**Step by step: setting the minimum direct gap of Cs2CdFeC6N6 (Fm-3m) with the biaxial strain in the (001) plane**

Our goal is a minimum direct gap of 4.255 eV for Cs2CdFeC6N6 (Fm-3m), within 0.020 eV, and the setting we can change is the biaxial strain in the (001) plane. We find it by running PBE calculations in SIESTA. It helps to know from the start that runs are possible only at -2.4, -1.2, 0, +1.2 and +2.4 % and at no setting in between.

The first run, at 0 %, gives 4.084 eV.
This is too low. From one run alone we cannot tell which way to move, so a second run is made at -1.2 %. It gives 4.168 eV.
If we draw a straight line through the last two results, it meets the target at roughly -2.4 %. We take the closest available setting, -2.4 %, and get 4.255 eV.
This is close enough to the target of 4.255 eV, so the search ends after three runs.